The goal is a crystal with a substitution energy of 4.1 eV, within 0.2 eV, from among 13 point defects in crystals that contain magnesium. Each candidate is computed separately using SevenNet-0 in SevenNet 0.13.0.

The distance to the site's neighbours of each candidate is known from earlier calculations and is listed below.

| candidate | crystal structure | defect | mean distance to neighbours (Å) |
|---|---|---|---|
| MgGeN2 | Pna2_1 | Cu-doped, cell of 32 atoms | 2.0924 |
| Mg2SiO4 | spinel | Sb-doped, cell of 28 atoms | 2.0032 |
| MgZn5Te6 | Cm | As-doped, cell of 24 atoms | 2.5022 |
| MgCd4O5 | C2/m | Au-doped, cell of 30 atoms | 2.3725 |
| MgGe2O5 | Pc | P-doped, cell of 32 atoms | 2.3148 |
| MgZnO2 | C2/m | N-doped, cell of 32 atoms | 2.1255 |
| MgCu2GeTe4 | I-42m | Cd-doped, cell of 32 atoms | 2.8336 |
| Li2Mg3As2S | P4/mmm | Si-doped, cell of 32 atoms | 2.7652 |
| LiMg7 | P-6m2 | Zn-doped, +0.5% biaxial strain in the (0001) plane, cell of 24 atoms | 3.1133 |
| Mg3MoN4 | Pmn2_1 | Ga-doped, cell of 32 atoms | 2.0050 |
| MgZn3O4 | Amm2 | Cu-doped, cell of 32 atoms | 2.0130 |
| MgZn4Te5 | R3m | Br-doped, cell of 30 atoms | 2.8681 |
| Mg2Zn3O5 | R3m | F-doped, cell of 30 atoms | 2.2292 |

The choice is guided by earlier results for point defects in crystals that contain magnesium. In these, a larger distance to the site's neighbours mostly accompanies a lower substitution energy.

Br-doped MgZn4Te5 is calculated first and gives a substitution energy of −0.4 eV.

The value lies below the target. Next comes Sb-doped Mg2SiO4, which has a smaller distance to the site's neighbours, namely 2.0032 Å, and gives 5.1 eV.

By a linear estimate from the last two results, the target corresponds to a distance to the site's neighbours near 2.1605 Å. N-doped MgZnO2, with 2.1255 Å, is the closest remaining candidate and gives 4.2 eV.

The result matches the target of 4.1 eV within the tolerance. This crystal is the one looked for.